Task: among 10 crystals of space group P3m1, find one with a minimum direct gap of 0.68 eV, within 0.06 eV. I compute one candidate at a time, using SCAN in GPAW 26.7.0. The geometries come from an earlier r2SCAN relaxation. The mean atomic mass of each candidate is already known:

```
candidate  mean atomic mass (u)
Al2GaAsP2                    43
Si3Ge                        39
Cd3SeS2                      80
MgCdSe2                      74
MgTiN2                       25
ZnCdSe2                      84
Si5Sn                        43
Cd2HgS3                      87
HfSi2C3                      45
GeC5                         22
```

Among crystals of space group P3m1, a higher mean atomic mass has mostly gone with a smaller minimum direct gap in earlier results. This guides my choice.

First candidate: GeC5. Result: 2.98 eV.

Too high. Moving to a higher mean atomic mass, the next choice is Cd2HgS3 (87 u), which yields 0.67 eV.

That matches 0.68 eV, so the search ends here.